Calculations with MACE-MPA-0 in MACE were used to find, among 14 tantalum vacancies, one whose defect formation energy is 5.9 eV, within 0.5 eV. One candidate was calculated at a time. Listed below is the outward shift of the neighbours of each candidate, taken from earlier calculations.

| candidate | crystal structure | defect | mean outward shift of neighbours (Å) |
|---|---|---|---|
| Sr2CaTa3O9 | P4/mmm | Ta vacancy (site 1 of 2), cell of 29 atoms | 0.11 |
| Ta2O5 | C2/m | Ta vacancy, cell of 27 atoms | 0.08 |
| Ta2BP | R-3m | Ta vacancy, cell of 27 atoms | 0.00 |
| Ba2TaAlO6 | P4/mmm | Ta vacancy, cell of 39 atoms | 0.25 |
| Ta4C3 | R3m | Ta vacancy (site 2 of 4), cell of 27 atoms | 0.00 |
| Ta6AlSiC4 | P-6m2 | Ta vacancy (site 2 of 3), cell of 47 atoms | 0.02 |
| TaAlO4 | P2/c | Ta vacancy, cell of 23 atoms | 0.13 |
| Ta2WMoC4 | Amm2 | Ta vacancy (site 1 of 2), cell of 23 atoms | 0.09 |
| Ta7Nb9 | Pm-3m | Ta vacancy (site 3 of 3), cell of 31 atoms | −0.10 |
| TaNbRu6 | P4/mmm | Ta vacancy, cell of 31 atoms | −0.07 |
| TiTa4Al18W | Cmmm | Ta vacancy (site 2 of 2), cell of 47 atoms | −0.04 |
| TiTaNb2C4 | P2/m | Ta vacancy, cell of 31 atoms | 0.06 |
| TaMoC2 | P-6m2 | Ta vacancy, cell of 35 atoms | 0.09 |
| ZrTa4C5 | I4/m | Ta vacancy, cell of 29 atoms | 0.09 |

Among tantalum vacancies, earlier results indicate that the defect formation energy is mostly higher where the outward shift of the neighbours is larger. This served as a guide in the search. For the Ta vacancy in Ta7Nb9, the first candidate, the defect formation energy came out as 2.6 eV. To bring the result up, the Ta vacancy in TiTa4Al18W was taken next, as its outward shift of the neighbours of −0.04 Å is larger. It gave 1.8 eV. The result for the Ta vacancy in TiTa4Al18W moved away from the target, against the rule of thumb, so the outward shift of the neighbours is not all that counts. The search was continued. To bring the result up, the Ta vacancy in TiTaNb2C4 was taken next, as its outward shift of the neighbours of 0.06 Å is larger. It gave 5.5 eV. The tolerance is met, so this is the crystal that was being looked for.